### Biaxial strain in the (001) plane required for a target in-plane stress of CdTe (zinc blende)

Calculations with PBE+D3(BJ) in CP2K determine the biaxial strain in the (001) plane at which the in-plane stress of CdTe (zinc blende) comes to 0.4 GPa, within 0.1 GPa. Calculations are available only at -2.4, -1.2, +1.2 and +2.4 %.

The search begins at −1.2 %, giving −0.5 GPa. So far the value is too low, and more stretching needs more tensile stress. This points to +2.4 %, which gives 0.8 GPa. By a straight line through the last two results, the target lies at about +1.3 %. Run at the nearest setting, +1.2 %: 0.4 GPa. The target 0.4 GPa is met within the tolerance, which ends the search after three runs.

The table lists every run above in the order in which it was made.

```
strain (%)  in-plane stress (GPa)
−1.2                         −0.5
2.4                           0.8
1.2                           0.4
```